# Which biaxial strain in the (0001) plane brings GaInAsN (P3m1) to the target density?

We want the biaxial strain in the (0001) plane that brings the density of GaInAsN (P3m1) to 6.16 g/cm³, allowing 0.01 g/cm³ either way. Calculations with PET-MAD-S 1.6+D3(BJ) in UPET 0.3.1 settle this. We can only run the calculation at -1, 0, +1 and +2 %.

We start at 0 %, which gives 6.08 g/cm³. So far the result is too low. We know that stretching a crystal usually lowers its density, and that points the search toward -1 %. The run with -1 % gave 6.16 g/cm³. With that, the result is within the tolerance and the search is done.